### Selecting from sheets that contain chlorine by ionisation energy

The question is which of 8 sheets that contain chlorine reaches an ionisation energy of 6.54 eV, with a tolerance of 0.05 eV. Candidates are calculated individually with LDA in GPAW. Geometries come from a prior relaxation with PBEsol. The following values of the band gap come from earlier calculations on the candidates.

```
candidate  band gap (eV)
CdGeCl6              2.5
AgBiCl4              1.4
MgCdI3Cl             2.2
KBiCl4               2.6
CrCoCl6              1.0
MgCdCl4              4.2
MgCdICl3             3.4
LiBiCl4              2.7
```

Among sheets that contain chlorine, a larger band gap has mostly gone with a higher ionisation energy in earlier results. The choice of candidates follows this trend.

The first calculation, for CdGeCl6, yields an ionisation energy of 7.61 eV.

To bring the value down, CrCoCl6 is calculated next, with a smaller band gap of 1.0 eV. It yields 6.54 eV.

At 6.54 eV, CrCoCl6 reaches the target. In total, two runs were needed.